### Pressure as a means to set the mean nearest-neighbour distance of SiSnPbC (P3m1)

For SiSnPbC (P3m1), the mean nearest-neighbour distance is to reach 2.324 Å, within 0.002 Å. The pressure needed for this is found with rev-vdW-DF2 calculations in VASP. Values can be obtained at 0, 1.5, 3 and 4.5 GPa, but not in between.

The first setting is 0 GPa. It gives 2.339 Å.

So far the value is too high. It is known that pressure usually brings the atoms closer together. The search therefore moves to 1.5 GPa, which gives 2.325 Å. This is within the tolerance. The search ends here.